This memo describes a search for the biaxial strain in the (001) plane at which Ni4SiGe3 (Pm) has a strain normal to the plane of −1.301 %, with a tolerance of 0.300 %. The calculations use PET-OMAD-S in UPET. Calculations are available only at the following settings: -2, -1, +1 and +2 %.

The starting point is −2 %. The result there is 2.581 %. The value so far is too high. Since a crystal that is stretched in a plane usually gets thinner across it, the next run uses +1 %, which gives −1.283 %. This satisfies the tolerance, and the search is concluded.